# Search over strain along [010] under uniaxial stress for a target transverse strain in CoPdSi2 (P2_1)

The question for this part of the work was at what strain along [010] under uniaxial stress the transverse strain of CoPdSi2 (P2_1) comes to 1.20 %, within 0.10 %. We answered it with PET-OMat-S calculations in UPET. The set of settings we were able to run comprises -3, -1.5, +1.5 and +3 % and nothing else.

At +1.5 %, the first calculation returned -0.60 %.

Since a crystal that is stretched in one direction usually shrinks across it, and the value found so far was too low, the search shifted to -3 %, where the result was 1.18 %. The result matches the target of 1.20 % within the tolerance, and with two runs made the search was finished.